At which pressure does the lattice parameter a of InAg3 (Cu3Au type) reach 3.966 Å, give or take 0.009 Å? Calculations with PBEsol in GPAW can answer that. The choice is limited to the settings that can actually be calculated, namely 0, 5, 10, 15 and 20 GPa.

The first run, at 5 GPa, gives 4.078 Å.

The value so far is too high. Since pressure usually shortens the lattice parameters, the next setting to try is 10 GPa, which gives 4.032 Å.

The last two runs, joined by a straight line, reach the target at roughly 17.2 GPa. So the next run is at 15 GPa, the nearest setting available, giving 3.993 Å.

The linear estimate from the last two runs is about 18.5 GPa. The nearest setting to that is 20 GPa, and the run there gives 3.960 Å.

This is close enough to the target of 3.966 Å, and the search stops.